The question is at which biaxial strain in its plane the film height of ZnWO4 (single layer) reaches 4.436 Å, within 0.008 Å. I answered it with PBEsol calculations in Quantum ESPRESSO 7.5. For this one, runs can be done at -1, 0, +1 and +2 % and nowhere in between.

A first calculation at -1 % comes out at 4.489 Å. Too high on the first try, and that try was already at one end of the range. So the remaining candidates all lie on one side, and the next run uses +1 %, giving 4.376 Å. From the last two results, a straight line hits the target at roughly -0.1 %. The nearest setting, 0 %, gives 4.433 Å. That meets the target within the tolerance, and the search ends here.